Finding the number of layers that gives WTe2 (P6_3/mmc) a chosen minimum direct gap

For WTe2 (P6_3/mmc), the question is which number of layers brings the minimum direct gap to 1.032 eV within 0.004 eV. Calculations with optB88-vdW in VASP were used to find out. Prior to the calculations reported here, each structure was relaxed with rev-vdW-DF2. In practice, runs were possible at the following settings and no others: 1, 2, 3 and 4 layers.

Starting at 1 layer gives a value of 1.102 eV. The first run used the setting at one end of the available range, and the value it gave was too high. This meant that only the settings on one side of it were left to try, so the next run used 2 layers, which gave 1.053 eV. The value moved towards the target without reaching it, so 3 layers was tried next and gives 1.031 eV. This lies close enough to the target of 1.032 eV, and the search was therefore stopped after three runs.